**Choosing the strain along [110] under uniaxial stress that gives CaC2 (I4/mmm) a wanted band gap**

At which strain along [110] under uniaxial stress does the band gap of CaC2 (I4/mmm) come to 1.25 eV, within 0.01 eV? This is answered with calculations in VASP, using PW91. Calculations are available only at -3, -1.5, 0, +1.5 and +3 %.

The first setting tried is 0 %. The calculation gives 1.38 eV. The first value lies above the target. One run cannot tell which way to move. A second run at -1.5 % gives 1.32 eV. A straight line through the two latest runs suggests about -3.3 %. The run is made at -3 %, the closest available setting. It gives 1.25 eV. This is within the tolerance of the target. The search stops here.